Target: volume per atom of CdSe (wurtzite) equal to 27.4 Å³ (tolerance 0.3 Å³). Varied: share of Se replaced by Te. Method: bond-order, LAMMPS. Calculations are available only at 0, 25, 50, 75 and 100 %.

The first run, at 25 %, gives 29.0 Å³. The value is above the target, and the direction of change is not yet known. A second run at 0 % gives 27.6 Å³. This is within the tolerance, and the search ends.